Task: set the biaxial strain in the (110) plane so that the volume per atom of FeNiB2 (I-4m2) is 7.610 Å³, within 0.020 Å³. Method: MACE-MPA-0. Program: MACE. Runs are possible only at -4.5, -3, -1.5 and 0 %.

Run 1 is at 0 %. It gives 7.777 Å³. The value is too high. We know that stretching a crystal usually gives it more volume. So we move to -3 %. The result is 7.474 Å³. The last two runs define a straight line. It meets the target near -1.7 %. The closest setting is -1.5 %, which gives 7.618 Å³. This is within the tolerance. The search ends.